ScGaIn2O6 (R3) and the biaxial strain in the (10-10) plane needed for a target minimum direct gap

We look for the biaxial strain in the (10-10) plane that brings the minimum direct gap of ScGaIn2O6 (R3) to 2.401 eV, within 0.020 eV, using PBEsol calculations in VASP. Each candidate setting must come from this list: -3, -1.5, 0, +1.5 and +3 %.

Starting at 0 %, we get 2.550 eV.

We are above the target but cannot yet tell which way to move, so the next run uses −3 % and returns 2.599 eV.

Wrong direction. We switch to the other side with +3 % and obtain 2.217 eV.

The results at 0 % and +3 % enclose the target. At +1.5 %, between the two, the value is 2.403 eV.

This result lies close enough to the target of 2.401 eV, and the search ends after four runs.